# Selecting a crystal from the films with (11-20) faces by its net spin moment per atom

The aim was to identify, among 8 films with (11-20) faces, a crystal whose net spin moment per atom is 1.129 μB to within 0.060 μB, with each candidate calculated in turn by PBEsol in VASP. Earlier calculations provide the mean nearest-neighbour distance for every candidate, as summarized below.

| candidate | crystal structure | film | mean nearest-neighbour distance (Å) |
|---|---|---|---|
| CrSe(11-20) | NiAs type | 5.5 Å | 2.48 |
| CaMn2Sb2(11-20) | P-3m1 | 6.3 Å | 2.63 |
| AlCoNi(11-20) | P3m1 | 6.5 Å | 2.37 |
| NbVN2(11-20) | P-6m2 | 5.7 Å | 1.97 |
| RbGdS2(11-20) | R-3m | 4.1 Å | 2.77 |
| CrAgTe2(11-20) | P-3m1 | 8.3 Å | 2.67 |
| CoPdO2(11-20) | R-3m | 5.6 Å | 1.87 |
| EuZn2AsP(11-20) | P3m1 | 6.1 Å | 2.50 |

For films with (11-20) faces, earlier results indicate that the net spin moment per atom is mostly larger where the mean nearest-neighbour distance is larger. We use this to guide the choice.

Calculated first, RbGdS2(11-20) has a net spin moment per atom of 1.750 μB. With the result above the target, we turned to CrSe(11-20), whose mean nearest-neighbour distance of 2.48 Å is smaller, and found 1.693 μB. Being too high, this led us to a candidate with a smaller mean nearest-neighbour distance, namely AlCoNi(11-20) (2.37 Å), for which the calculation gives 0.459 μB. The search therefore concludes without finding a suitable crystal. According to the guiding rule and the values obtained so far, the mean nearest-neighbour distance of the wanted crystal should lie between 2.37 Å and 2.48 Å, but every untried candidate lies outside this window. The nearest value, 1.693 μB, was found for CrSe(11-20).